This section identifies which of 12 crystals of four elements has a shear modulus of 39.9 GPa, within 4.0 GPa. The shear modulus is calculated for one candidate at a time with PET-OMat-S in UPET.

From earlier calculations, the candidates have the following values of volume per atom.

| candidate | structure | volume per atom (Å³) |
|---|---|---|
| TiMoCN | P4/mmm | 10.1 |
| Sc5ZrGaTe2 | Amm2 | 22.6 |
| AlInBAs3 | Cm | 21.6 |
| Ga6As3PN2 | P31m | 18.7 |
| InCo6BiN2 | P4/mmm | 11.9 |
| SiGePb2C4 | P3m1 | 14.9 |
| ZrVCo4Si4 | C2/m | 13.0 |
| ZrV2CN2 | Imm2 | 10.2 |
| Ga4In2Sb3As3 | P3m1 | 28.9 |
| Mn6AlCuC2 | P4/mmm | 11.1 |
| ScNbMnCo | P4mm | 14.9 |
| LuMnIn2Ni4 | R-3m | 15.2 |

For crystals of four elements, previous results show a lower shear modulus in most cases where the volume per atom is larger. This relation directs the search.

The initial calculation, for SiGePb2C4, yields 84.1 GPa. The value lies above the target. The search therefore moves to Sc5ZrGaTe2, with a larger volume per atom of 22.6 Å³, and obtains 39.5 GPa. The result matches the target of 39.9 GPa within the tolerance, so this is the crystal that was looked for.